The aim is the pressure that brings the lattice parameter b of Ge6TeSe5 (C2/m) to 3.9469 Å within 0.0070 Å. The calculations use r2SCAN in VASP 6.6.1. Calculations are available only at 0, 2, 4 and 8 GPa.

A first run at 0 GPa returns 4.0358 Å. It is known that pressure usually shortens the lattice parameters. As the result was too high, the search moved to 2 GPa and obtained 3.9859 Å. The linear estimate from the last two runs places the target near 3.6 GPa. We run at 4 GPa, the closest available setting, and obtain 3.9421 Å. The target of 3.9469 Å is thus met within the tolerance, and the search stops here.